Searching among crystals of space group R3m for a crystal with a chosen effective hole mass

Calculations at the r2SCAN level in the unnamed plane-wave code are used here to find, one by one, which of 9 crystals of space group R3m has an effective hole mass of 0.29 mₑ, within 0.01 mₑ. Listed here is minimum direct gap for the candidates, as found in earlier calculations.

| candidate | minimum direct gap (eV) |
|---|---|
| RbLiTaNbO6 | 3.018 |
| Mg2Cd2TeS3 | 0.780 |
| Zn5Cd2Te7 | 1.353 |
| Zn5Cd2S7 | 1.964 |
| YSc2Ga2N5 | 1.822 |
| Al4SbAs2P | 1.176 |
| Zn5Cd2Se7 | 1.321 |
| MgZn4SeS4 | 2.221 |
| MgCd4Te3Se2 | 0.767 |

Earlier results for crystals of space group R3m show that those with a larger minimum direct gap mostly have a larger effective hole mass. This guides the choice among the candidates.

The search begins with RbLiTaNbO6, which gives 1.61 mₑ. Since the result is above the target, MgCd4Te3Se2 is chosen next for its smaller minimum direct gap of 0.767 eV. Its result is 0.30 mₑ. Being within the tolerance, this crystal concludes the search.